At which strain along [100] under uniaxial stress does the uniaxial stress of Ba2ZrTiO6 (P4/mmm) reach -4.283 GPa, within 0.600 GPa? This is determined by calculations with PBEsol in VASP. No settings other than -2, -1, +1 and +2 % were considered in the calculations.

At +2 %, the first run yields 5.100 GPa. The next run used +1 %, which gave 2.588 GPa. This setting was chosen on the side indicated by physics, since more stretching needs more tensile stress and the preceding value was too high. The target is estimated at about -1.7 % by a straight line through the two latest runs. The nearest setting that can be used is -2 %, and it gives -5.450 GPa. The target lies between the results at -2 % and +1 %, so -1 %, which lies between them, is taken next. It gives -2.675 GPa. No setting met the tolerance. The target -4.283 GPa lies between the results for the neighbouring settings -2 % and -1 %, but neither result falls within the tolerance. The closest result, -5.450 GPa, was obtained with -2 %. A linear interpolation between the two results reaches the target at about -1.6 %.

The following table lists every run described above, in the order of execution.

```
strain (%)  uniaxial stress (GPa)
2                           5.100
1                           2.588
-2                         -5.450
-1                         -2.675
```